This section looks for the biaxial strain in the (0001) plane at which the in-plane stress of In3SbP2 (P3m1) comes to −2.662 GPa (to within 0.200 GPa). The calculations use LDA in SIESTA. Runs are possible at -2, -1, +1 and +2 % and at no other settings.

A first calculation at −1 % yields −1.268 GPa. The value so far is too high. Since more stretching needs more tensile stress, the next setting to try is −2 %, which gives −2.605 GPa. This is within the tolerance of the target, and the search is complete.